Using r2SCAN in VASP, we look for the biaxial strain in the (100) plane at which the density of Sc5InN6 (Cmmm) equals 4.880 g/cm³ to within 0.010 g/cm³. For this question the available settings are -1, 0, +1 and +2 %. Intermediate values cannot be run.

At 0 %, the first calculation gives 5.017 g/cm³. The result so far is too high, and stretching a crystal usually lowers its density. On that basis the search continues with +2 %, which returns 4.880 g/cm³. This is within the tolerance, so the search ends here.